We look for the biaxial strain in the (0001) plane that brings the volume per atom of Zn3Cd2SeS4 (R3m) to 22.5 Å³, allowing a deviation of 0.1 Å³. The runs are PBE calculations carried out in CP2K. Calculations are available only at -3.6, -2.4, -1.2 and 0 %, so the answer has to be chosen from among these settings.

At 0 %, the first run gives a value of 23.2 Å³. The result up to now is too high. It is known that stretching a crystal usually gives it more volume, so the setting should be changed in that sense, and we therefore try -2.4 %, obtaining 22.5 Å³. The result agrees with 22.5 Å³ to within the tolerance, and no further runs are needed.